At which biaxial strain in the (010) plane does the mean nearest-neighbour distance of FeCo7 (Fmmm) come to 2.4343 Å, within 0.0030 Å? Calculations with MACE-MPA-0, carried out in MACE, are used to answer this. A run may be performed at each of the settings -3, -2, -1 and 0 %, but at no other setting.

The initial calculation at 0 % yields 2.4795 Å. The result so far is too high, and since stretching a crystal usually moves its atoms apart, the setting -2 % is the appropriate next step. It gives 2.4339 Å. The target is thus met within the tolerance, and the search concludes after two runs. By interpolation between the runs, a value of exactly 2.4343 Å corresponds to about -1.98 %.